### Finding the pressure that gives Sc3GaO6 (R3) the required minimum direct gap

Target: a minimum direct gap of 4.620 eV for Sc3GaO6 (R3), within 0.009 eV. Setting varied: pressure. Method: PBE in VASP. Structural relaxation was done separately, with LDA, ahead of the calculations reported here. Keep in mind that the calculations are available at 0, 4, 8 and 12 GPa and at no other settings.

Run 1 is at 0 GPa and yields 4.558 eV. We began at the edge of the range of settings, and the value fell short. The search can only continue on the remaining side, and the next candidate is 4 GPa, giving 4.624 eV. This is acceptably close to the target of 4.620 eV, so the search is complete.